Our target is a maximum zone-centre phonon frequency without LO shift of 276.1 cm⁻¹, with a tolerance of 7.0 cm⁻¹, somewhere among 10 crystals that contain lithium. We calculate the candidates one by one with LDA in GPAW 26.7.0. The table below lists the mean atomic mass of each candidate, which is already known.

```
candidate              mean atomic mass (u)
LiAlTe2 (R-3m)                           72
NaLi2P (Heusler)                         17
Li2AlAg (Heusler)                        37
Li2O (rutile)                            10
LiZnP (half-Heusler)                     34
LiTlGe (half-Heusler)                    95
BaLiAs (P6_3/mmc)                        73
LiPtSi (half-Heusler)                    77
LiHgP (half-Heusler)                     80
Li2InCd (F-43m)                          60
```

The search is guided by a trend seen in earlier results for crystals that contain lithium. Those with a higher mean atomic mass mostly have a lower maximum zone-centre phonon frequency without LO shift.

Our first calculation, for BaLiAs, gives a maximum zone-centre phonon frequency without LO shift of 351.2 cm⁻¹.

The result is above the target. We move to a crystal with a higher mean atomic mass, LiTlGe at 95 u, and obtain 229.4 cm⁻¹.

Fitting a straight line to the last two results places the target at a mean atomic mass of about 87 u. LiHgP, at 80 u, is the closest of those left, and its result is 273.7 cm⁻¹.

Since this matches 276.1 cm⁻¹ within the tolerance, the search ends with this crystal.